Using MACE-MPA-0 in MACE 0.3.16, we will calculate the mean nearest-neighbour distance of 15 crystals that contain oxygen one by one until we find one at 1.7046 Å, allowing a deviation of 0.0200 Å.

We already know the mean atomic mass of all candidates. It is listed below.

```
candidate       structure  mean atomic mass (u)
Sr2CuO3              Immm                  47.8
Mg2ZrHfO6              R3                  41.4
Ca2MgP2O8            R-3m                  22.6
Zr4HfO10           I4/mmm                  46.9
TaFePb2O6            C2/m                  74.7
NaLiTa2O6             R32                  48.8
Ca2ZrTiO6          P4/mmm                  31.5
CsAsO2           P6_3/mmc                  60.0
ZnSnO2               R-3m                  54.0
SrSnO3               Cmcm                  50.9
WSi3O8               Pmm2                  33.0
ZnSnO3               Pnma                  46.4
Cs2NaLiSiO4            P1                  43.1
CaMg3CdO5            Imm2                  30.5
ZnCd3Si2Ge2O12         P1                  39.8
```

Among crystals that contain oxygen, those with a higher mean atomic mass have mostly shown a larger mean nearest-neighbour distance in earlier results. That rule guides the choice here.

To start, we calculate TaFePb2O6 and obtain 2.1404 Å. That is too high, so next is a crystal with a lower mean atomic mass: Cs2NaLiSiO4, at 43.1 u. It gives 2.0744 Å. Because the result is too high, we choose CaMg3CdO5, whose mean atomic mass of 30.5 u is lower. Its result is 2.1826 Å. Contrary to expectation, CaMg3CdO5 moved the result away from the target. The mean atomic mass alone does not decide the outcome, and the search goes on. Because the result is too high, we choose Ca2MgP2O8, whose mean atomic mass of 22.6 u is lower. Its result is 1.6996 Å. At 1.6996 Å, Ca2MgP2O8 meets the target, and the search is complete after four runs.